### Which strain along [0001] under uniaxial stress gives the wanted minimum direct gap for BaTiO3 (R3m)

The minimum direct gap of BaTiO3 (R3m) should come to 2.49 eV, within 0.03 eV. I search over the strain along [0001] under uniaxial stress, with PBEsol in GPAW. I have no settings other than -3, -1.5, 0, +1.5 and +3 % to work with.

Starting point 0 %. Result: 2.55 eV. The result is too high. With only one point I do not know which way to move, so I run −3 %: 2.22 eV. The target lies between the results at −3 % and 0 %, so I try −1.5 %. It gives 2.40 eV. I found no setting within the tolerance. Between the neighbours −1.5 % and 0 % the result passes 2.49 eV, at about −0.6 % if I draw a straight line. The nearer of the two is 0 %, with 2.55 eV.

For reference, I list the runs above in chronological order.

```
strain (%)  minimum direct gap (eV)
0                              2.55
−3                             2.22
−1.5                           2.40
```